## Search over biaxial strain in the (0001) plane for a target band gap of LiCrPBr (P3m1)

At which biaxial strain in the (0001) plane does the band gap of LiCrPBr (P3m1) reach 0.52 eV, within 0.01 eV? PBE calculations in FLEUR answer this. Structures used here come from an earlier relaxation with PBEsol. The entries for this crystal cover 0, +1.5, +3 and +4.5 % and no other settings.

At +1.5 %, the starting point, the result is 0.45 eV. This is too low, and one run does not show which way to go, so a second run is made at +3 %. It gives 0.39 eV.

A straight line through the last two runs reaches the target at about -0.3 %. The nearest available setting, 0 %, gives 0.52 eV. This satisfies the tolerance. No more settings are tried.